Setting the density of NaMnBi (P4/nmm) by varying the biaxial strain in the (110) plane

Calculations with PET-OMat-S in UPET are used to find the biaxial strain in the (110) plane at which NaMnBi (P4/nmm) has a density of 5.93 g/cm³, to within 0.01 g/cm³. No settings other than -1.5, -0.75, 0, +0.75 and +1.5 % were considered in the runs.

Starting at +0.75 %, a value of 5.80 g/cm³ is obtained. It is known that stretching a crystal usually lowers its density. As the current value is too low, 0 % is run next and gives 5.85 g/cm³.

From the last two runs, a straight line suggests about −1.20 %. The closest setting available is −1.5 %, which yields 5.93 g/cm³. This result lies within the tolerance, so no further runs are made.